## A chosen volume per atom for HfS2 (CdI2 type), reached by varying the share of S replaced by Se

The target for HfS2 (CdI2 type) is a volume per atom of 23.2 Å³, within 0.1 Å³. The setting to find is the share of S replaced by Se, and PBE+D3(BJ) calculations in VASP 6.6.1 are used for it. The available settings are 0, 25, 50, 75 and 100 %, and no others.

We start at 0 % and get 21.5 Å³.
Too low on the first run, at the edge of the range. Only one direction is left to search. With 25 %, the result is 22.3 Å³.
The linear estimate from the last two runs is about 53 %. The closest available setting is 50 %, and it gives 22.9 Å³.
That was the right way, though not far enough. A run further on, at 100 %, gives 24.2 Å³.
With 50 % and 100 % on opposite sides of the target, the next run is at 75 %, which gives 23.6 Å³.
Between 50 % and 75 % there are no other settings, and the target of 23.2 Å³ lies between their results. Neither result is within the tolerance, so no setting fits. The best we have is 50 %, giving 22.9 Å³. A linear estimate places the target near 61 %.